**Target elastic constant C13 in crystals of four elements**

Goal: find one of 16 crystals of four elements with an elastic constant C13 of 188 GPa, within 6 GPa. Candidates are calculated one by one with r2SCAN in the unnamed code.

The following table gives the known volume per atom of the candidates. All values are from earlier calculations.

| candidate | structure | volume per atom (Å³) |
|---|---|---|
| TiWSiC3 | P3m1 | 12.1 |
| AlGa2AsP2 | P3m1 | 21.2 |
| In4GeSb2Se | I-42m | 32.5 |
| GaIn2SbAs2 | P3m1 | 28.7 |
| MgZn5Te5S | P3m1 | 27.8 |
| Mg2ZnCdO4 | P3m1 | 12.9 |
| LuNbGe2O8 | I-4m2 | 11.7 |
| ZnBe3Te2S2 | R3m | 19.8 |
| Ca4BiAsO | I4mm | 24.8 |
| Ba3ZrHf2O9 | P4/mmm | 14.7 |
| Al2GaAs2P | P3m1 | 22.0 |
| NbMoCN | P3m1 | 10.7 |
| AlGa2In3As6 | P3m1 | 25.6 |
| TaWMoN3 | P3m1 | 10.4 |
| NbRuCN | R3m | 10.7 |
| Li2CdSiTe4 | I-4 | 31.1 |

Among crystals of four elements, a larger volume per atom mostly goes with a lower elastic constant C13. Earlier results show this, and the search uses it.

1. The first candidate is Mg2ZnCdO4. Its elastic constant C13 comes out as 94 GPa.
2. The result is below the target. Next is TaWMoN3, whose volume per atom is smaller, at 10.4 Å³. It gives 237 GPa.
3. The last two results give a linear estimate: a volume per atom of about 11.3 Å³. Of the candidates left, LuNbGe2O8 is closest, at 11.7 Å³. It gives 137 GPa.
4. This falls short. The next candidate, NbMoCN, has a smaller volume per atom of 10.7 Å³. Its result is 187 GPa.

This crystal is the match. The search took four runs.